Among 11 crystals that contain bismuth, we search for one with a band gap of 0.444 eV within 0.080 eV. Candidates are computed one by one using LDA in FLEUR. All structures had previously been relaxed at the r2SCAN+D3(BJ) level. Below, the candidates are listed with their known mean atomic mass.

```
candidate           mean atomic mass (u)
BiSeI (Pnma)                       138.3
BiSCl (Pnma)                        92.2
Bi2Se (P-3m1)                      165.6
Bi2Se2O (P4/nmm)                   118.4
Bi5SbTe5Se4 (P3m1)                 141.4
BiBr3 (C2/m)                       112.2
BiBrO (P4/nmm)                     101.6
Bi2Te2S (R-3m)                     141.0
BiSbTe3 (P2/m)                     142.7
BiSe (P-3m1)                       144.0
Bi2S3 (R-3m)                       102.8
```

Earlier results for crystals that contain bismuth indicate that those with a higher mean atomic mass mostly have a smaller band gap, which is used to guide the search.

1. First in line is Bi2Se, with a band gap of 0.000 eV.
2. Since the value is too low, BiSe is tried next, having a lower mean atomic mass of 144.0 u. It yields 0.000 eV.
3. A lower mean atomic mass is needed, and BiSeI (138.3 u) is calculated next, returning 1.387 eV.
4. Linear estimation from the latest pair suggests a mean atomic mass near 142.2 u, so BiSbTe3 (142.7 u) is next, yielding 0.208 eV.
5. Next is Bi2Te2S, whose mean atomic mass of 141.0 u is lower. Its result is 0.245 eV.

Combining the completed calculations with the search criterion places the mean atomic mass of the sought crystal between 138.3 u and 141.0 u. None of the untested candidates lies within this window. Among the crystals computed so far, Bi2Te2S came closest, with 0.245 eV.